A search was made for the strain along [111] under uniaxial stress at which the mean nearest-neighbour distance of SiO2 (Fd-3m) equals 1.6153 Å to within 0.0007 Å, using PBE as implemented in VASP. Only the settings -2.4, -1.2, 0, +1.2 and +2.4 % can be examined, as the runs are restricted to these values.

The search begins at +1.2 %, where the value is 1.6177 Å. It is known that stretching a crystal usually moves its atoms apart. As the result so far was too high, the search continued with -1.2 %, yielding 1.6105 Å. A straight line through the last two results reaches the target at about +0.4 %. The nearest available setting is 0 %, which gives 1.6152 Å. That result falls within the tolerance, which brought the search to an end.

The following table gathers all of the runs described above, arranged in the order in which they were made.

```
strain (%)  mean nearest-neighbour distance (Å)
1.2                                      1.6177
-1.2                                     1.6105
0                                        1.6152
```